## Finding a crystal with a chosen phonon-limited electron mobility at 300 K among crystals that contain nitrogen

Which of 11 crystals that contain nitrogen has a phonon-limited electron mobility at 300 K of 781.1 cm²/(V s), within 40.0 cm²/(V s)? The phonon-limited electron mobility at 300 K is calculated with r2SCAN in VASP, one candidate at a time. For the mobility, the bands were fitted to HSE06 in VASP, and the electron–phonon couplings come from a GGA in Quantum ESPRESSO. From earlier calculations, the candidates have the following values of effective electron mass.

```
candidate  structure  electron mass (mₑ)
ZnMoN2      P6_3/mmc                0.53
ScN         P6_3/mmc                0.40
MgGeN2         I-42d                0.25
Zr2CN4         P-3m1                0.73
SrCa2N2        P-3m1                0.28
YScIn2N4          Cm                0.18
Ga3BP2N2       P-4m2                0.18
Mg3BN3        P4/mmm                0.30
Ti2CN4         P-3m1                1.09
YScIn2N4         R3m                0.43
AlN        rock salt                0.40
```

The choice is guided by earlier results for crystals that contain nitrogen: in these, a larger effective electron mass mostly accompanies a lower phonon-limited electron mobility at 300 K.

1. For the first candidate, Ti2CN4, the phonon-limited electron mobility at 300 K is found to be 26.4 cm²/(V s).
2. This is too low, so a crystal with a smaller effective electron mass is taken next: Zr2CN4, whose effective electron mass is 0.73 mₑ. It gives 35.6 cm²/(V s).
3. As the value is below the target, SrCa2N2 is tried next, having a smaller effective electron mass (0.28 mₑ). It yields 156.6 cm²/(V s).
4. Since the result is too low, YScIn2N4 (Cm) is chosen next for its smaller effective electron mass of 0.18 mₑ. The result is 1077.0 cm²/(V s).
5. This is too high, so a crystal with a larger effective electron mass is taken next: MgGeN2, whose effective electron mass is 0.25 mₑ. It gives 775.1 cm²/(V s).

This lies within the tolerance of the target, and the crystal is the one looked for. The search ends after five runs.